We search 14 crystals of two elements for a density of 6.899 g/cm³, with a tolerance of 0.500 g/cm³, calculating one candidate at a time with PBEsol in the unnamed code. We already know the mean atomic mass of all the candidates. The values are listed below.

```
candidate,structure,mean atomic mass (u)
YRh,CsCl type,95.91
InAu3,I4/mmm,176.43
Sn9Pb,C2,127.56
LaLu,WC type,156.94
YSi2,I4/mmm,48.36
AlCu3,P-6m2,54.41
VPt,Pmma,123.01
ZrSi2,Cmcm,49.13
Ta2B,CdI2 type,124.24
Si7Sn,Amm2,39.41
PdGe,zinc blende,89.53
CaMg3,Fm-3m,28.25
TiO2,Pa-3,26.62
TiSi,rock salt,37.98
```

Earlier results for crystals of two elements show that those with a higher mean atomic mass mostly have a higher density, and we use this to guide the choice.

For InAu3, the first candidate, the calculated density is 16.369 g/cm³. Too high. A lower mean atomic mass should help, so PdGe is next, with a mean atomic mass of 89.53 u. It gives 6.968 g/cm³. The target of 6.899 g/cm³ is met within the tolerance, so this is the crystal we wanted.